The question here concerns AgGaS2 (I-42d): for what biaxial strain in the (001) plane is its density equal to 4.878 g/cm³, within 0.007 g/cm³? I address it with PBEsol, as implemented in the unnamed plane-wave code. The available data are limited to the settings -4.5, -3, -1.5 and 0 %.

I started the search at 0 %, where the value comes out as 4.788 g/cm³. It is known that stretching a crystal usually lowers its density. With the current value too low, this points me towards −3 %, where the result is 4.878 g/cm³. This lies within the tolerance of the target, so I end the search here, after two runs.